Calculations with rVV10 (unnamed code) are used to find the strain along [11-20] under uniaxial stress that brings the volume per atom of NbMoTe4 (P-6m2) to 26.95 Å³, within 0.01 Å³. Calculations are available only at the following settings: -4.5, -3, -1.5 and 0 %.

At -1.5 %, the initial calculation yields 27.06 Å³. The current value is too high. Since stretching a crystal usually gives it more volume, the next run uses -3 % and gives 27.01 Å³. A straight line through the last two runs reaches the target at about -4.8 %. The nearest available setting, -4.5 %, gives 26.95 Å³. With this result inside the tolerance, the search concludes after three runs.